# Screening crystals that contain silicon for a given band gap

This search runs through 11 crystals that contain silicon one at a time, calculating the band gap with LDA in PySCF, until one gives 0.36 eV within 0.02 eV. The crystal structures were relaxed beforehand with r2SCAN.

For each candidate, the mean atomic mass is known in advance. The table lists it.

```
candidate,mean atomic mass (u)
Si3Sn (Pmn2_1),50.7
Mo3Si4Ge2 (C2),60.6
WMoSi4 (Cmmm),65.4
SiGe (Pnnm),50.4
V3Si (Pm-3n),45.2
SiC (Pnnm),20.0
Si5Ge (P-3m1),35.5
SiGe5 (P3m1),65.2
Zr2SiGeO8 (I-4m2),34.3
PdPtSiGe (Pm),100.6
CoSi2 (fluorite),38.4
```

Earlier results for crystals that contain silicon show that those with a higher mean atomic mass mostly have a smaller band gap. This guides the choice of candidates.

1. The calculation for V3Si comes first and yields 0.00 eV.
2. Below target, so the next candidate is Si5Ge, with a lower mean atomic mass of 35.5 u. It gives 0.35 eV.

This crystal is the one sought, and the search stops after two runs.